The question is which share of P replaced by N gives BP (zinc blende) a maximum zone-centre vibration frequency of 1078.68 cm⁻¹, within 10.00 cm⁻¹. It is answered by calculations with PBEsol, carried out in VASP. Calculations are available only at the following settings: 0, 33.3, 66.7 and 100 %.

The first run, at 66.7 %, gives 992.35 cm⁻¹.

The value is too low. As a single run gives no direction, a second is made at 100 %, giving 1073.45 cm⁻¹.

This is within the tolerance, and the search ends after two runs.